# Which of the crystals that contain bismuth has the wanted band gap

The task is to find which of 10 crystals that contain bismuth has a band gap of 2.7 eV, to within 0.1 eV. We work through the candidates one by one. The calculations use LDA in GPAW 26.7.0. The relaxation of the structures was done beforehand, with PBEsol.

For each candidate, the mean atomic mass is known in advance. The values are listed here.

```
candidate	mean atomic mass (u)
Ba2TaBiO6 (Pmm2)	76.1
MgZrBi2 (R-3m)	133.4
BiCN2F (Cmcm)	53.6
NbPb2BiO6 (Pmm2)	81.2
NaTi2BiO6 (C2/m)	42.4
CaMgMn2Bi4 (Pmm2)	126.3
HfCoBi (half-Heusler)	148.8
Li2PbBiP (P4mm)	92.2
BiPO4 (Cmcm)	50.7
AgBiSCl2 (Cmcm)	84.0
```

I used a trend from earlier results for crystals that contain bismuth. In these, a higher mean atomic mass mostly comes with a smaller band gap.

The search begins with Li2PbBiP. Its band gap is 0.0 eV. The value is too low, so the next crystal needs a lower mean atomic mass. We try NaTi2BiO6 (42.4 u) and get 2.7 eV. That matches the target of 2.7 eV within the tolerance. The search ends with this crystal.